### Looking among crystals that contain aluminium for one with the wanted band gap

The question here is which of 16 crystals that contain aluminium has a band gap of 4.48 eV, within 0.10 eV. The band gap is calculated with HSE06@PBE in GPAW, one candidate at a time. These values were computed on structures that had already been relaxed with LDA.

We already know the mean atomic mass of all the candidates. They are listed here:

| candidate | structure | mean atomic mass (u) |
|---|---|---|
| AlGa6InAs8 | I-42m | 72.47 |
| Al2GaInO6 | R3 | 33.45 |
| Al2SbAs | P-4m2 | 62.66 |
| GaAl3As4 | Cm | 56.29 |
| GaAlAs2 | Pmc2_1 | 61.64 |
| Al2GaInS6 | R3 | 43.09 |
| Ga3AlN4 | Cm | 36.52 |
| Al4GaInN6 | P3m1 | 31.38 |
| Ba2TaAlO6 | P4/mmm | 57.86 |
| GaAlSb2 | Ima2 | 85.06 |
| Al2Ga3P5 | Cm | 41.80 |
| AlBN2 | P-4m2 | 16.45 |
| AlGa3Sb4 | Pc | 90.40 |
| LiAlSe2 | R-3m | 47.97 |
| Al2In2As3P | Pm | 67.42 |
| Al2GaInSe6 | R3 | 71.23 |

The choice was guided by earlier results for crystals that contain aluminium, where those with a higher mean atomic mass mostly had a smaller band gap.

First came GaAlAs2. Its band gap came out at 1.78 eV.

The value is too low, so the next choice was AlBN2, whose mean atomic mass is lower at 16.45 u. It came out at 4.46 eV.

Since that is close enough to 4.48 eV, this crystal is the one the search was meant to find, and the search ends after two runs.